This page tracks a search: what biaxial strain in the (0001) plane brings the volume per atom of SnSeS (P3m1) to 24.147 Å³, to within 0.030 Å³? The calculations use PBE+D3(BJ) in GPAW 26.7.0. Only 0, +1, +2 and +3 % are available as settings for the runs.

Our first run uses 0 % and returns 23.924 Å³. So far the result is too low. We know that stretching a crystal usually gives it more volume, so the next run uses +2 % and gives 24.345 Å³. A straight line through the last two runs reaches the target at about +1.1 %. The nearest available setting is +1 %, which gives 24.149 Å³. That is within the tolerance, so no further runs are needed.

The following table collects the runs described above in the order in which they were carried out.

| strain (%) | volume per atom (Å³) |
|---|---|
| 0 | 23.924 |
| 2 | 24.345 |
| 1 | 24.149 |